**Biaxial strain in the (001) plane as a means of setting the mean nearest-neighbour distance of LiIn2CuSe4 (I-4)**

The aim is to find, by calculation with PET-OMAD-S in UPET 0.3.1, the biaxial strain in the (001) plane for which the mean nearest-neighbour distance of LiIn2CuSe4 (I-4) equals 2.443 Å within 0.001 Å. Calculations are available at -3.6, -2.4, -1.2 and 0 % and at no other settings.

The search opens with a run at -2.4 %, which gives 2.449 Å.

The value so far is too high. Since stretching a crystal usually moves its atoms apart, the next setting is -3.6 %, which gives 2.442 Å. The target of 2.443 Å is thereby met within the tolerance, after two runs in all.